For GeTe (R3m), I searched for the strain along [1-100] under uniaxial stress that brings the mean nearest-neighbour distance to 2.812 Å ± 0.002 Å. All runs used SevenNet-l3i5 in SevenNet. Calculations can be carried out at -3, -2, -1 and 0 % and at no other setting.

I started at 0 % and obtained 2.837 Å. At this point the result is too high. I know that stretching a crystal usually moves its atoms apart, so the next setting to try is -1 %. It gave 2.824 Å. The linear estimate from the two latest runs is -1.9 %. Taking the nearest setting, -2 %, I obtained 2.813 Å. The result lies within the tolerance of the target, so no further runs are needed.